Using HSE06@PBE in GPAW 26.7.0, the biaxial strain in the (0001) plane is varied until the minimum direct gap of HfSiC2 (P3m1) lies within 0.01 eV of 1.73 eV. Relaxation of the crystal structures had been done beforehand with PBE. Runs are possible at -3, -1.5, 0, +1.5 and +3 % only, so the answer has to be one of these settings.

A first run is made at +1.5 % and gives 1.70 eV.
A second run at +3 % is needed, because the value is too low and one point alone does not show the direction. It gives 1.73 eV.
With this value inside the tolerance, the search stops after two runs.